Finding the biaxial strain in the (110) plane at which AlGa2As3 (P-4m2) reaches a target density

At which biaxial strain in the (110) plane does the density of AlGa2As3 (P-4m2) reach 4.631 g/cm³, within 0.010 g/cm³? We answer this with PBEsol calculations in GPAW 26.7.0. Only a fixed set of settings can be used. These are 0, +1.5, +3 and +4.5 %.

We start at 0 %. The result is 4.705 g/cm³. With the value too high, and knowing that stretching a crystal usually lowers its density, we choose +1.5 %. This run gives 4.635 g/cm³. It is within the tolerance. So two runs were enough to reach the target.